**In-plane stress of SiC (P3m1) as a function of biaxial strain in the (0001) plane**

Goal of this search: an in-plane stress of -9.4 GPa for SiC (P3m1), with a tolerance of 0.9 GPa. The setting varied is biaxial strain in the (0001) plane. Calculations use PBE in VASP. Each run must use one of the listed settings. These are -1.5, -0.75, +0.75 and +1.5 %.

The first run, at -0.75 %, gives -4.5 GPa. Our value is too high. Because more stretching needs more tensile stress, the search moves toward -1.5 %. That run gives -9.3 GPa. This is within the tolerance. The search ends.